# Co3NiC2 (Pm): biaxial strain in the (001) plane required for a given strain normal to the plane

Problem: at which biaxial strain in the (001) plane does the strain normal to the plane of Co3NiC2 (Pm) reach -1.640 %, within 0.400 %? Calculations with SevenNet-0 in SevenNet 0.13.0 answer this. Only the following settings are available for calculation: -2.4, -1.2, +1.2 and +2.4 %.

At -1.2 %, the first run yields 1.794 %.

The last result is too high, and a crystal that is stretched in a plane usually gets thinner across it. Accordingly, +2.4 % is tried next. It yields -3.491 %.

From the last two runs, a straight line puts the target near +1.1 %. Taking the closest setting, +1.2 %, gives -1.764 %.

The deviation from the target -1.640 % is within the tolerance. The search ends here.